The goal is a volume per atom of 22.618 Å³, within 0.020 Å³, for Si5Ge6Pb (P3m1). The setting to adjust is the pressure, and each run uses r2SCAN in the unnamed plane-wave code. Keep in mind that calculations are possible at 0, 0.5, 1 and 1.5 GPa only.

Starting at 0 GPa, the result is 22.782 Å³.
So far the result is too high, and it is known that pressure lowers the volume per atom. The search therefore continues with 1 GPa and obtains 22.481 Å³.
From a linear estimate based on the last two runs, the target lies near 0.54 GPa. The closest setting we can use is 0.5 GPa, giving 22.629 Å³.
With this, the result is within the tolerance and we stop after three runs.